### Finding the biaxial strain in the (001) plane at which BaSrZr2O6 (P4/mmm) reaches a target volume per atom

The task is to find the biaxial strain in the (001) plane at which BaSrZr2O6 (P4/mmm) has a volume per atom of 15.13 Å³, to within 0.04 Å³. Calculations with rigid-ion Morse, performed in LAMMPS, provide the answer. Each run must use one of the following settings: 0, +1.2, +2.4 and +3.6 %.

The run at +3.6 % serves as a starting point and gives 15.45 Å³.

Because the current value is too high and stretching a crystal usually gives it more volume, the setting is moved accordingly. The run at +2.4 % gives 15.15 Å³.

The result falls within the tolerance, and the search stops after two runs.